In this part I wanted to find out at which biaxial strain in the (0001) plane the volume per atom of Be (hcp) reaches 7.72 Å³, within 0.03 Å³. To answer this I ran calculations with PET-MAD-S 1.6 in UPET. Only -1.6, -0.8, 0, +0.8 and +1.6 % could be used as settings in my runs.

My first run, at 0 %, gave 7.97 Å³.

Because stretching a crystal usually gives it more volume, and my value was too high, I tried -0.8 % next and obtained 7.84 Å³.

Using the last two runs for a linear estimate, I expected the target at roughly -1.54 %. At -1.6 %, the closest setting I had, the result was 7.72 Å³.

Because this result is within the tolerance of the target, I did not need any further runs.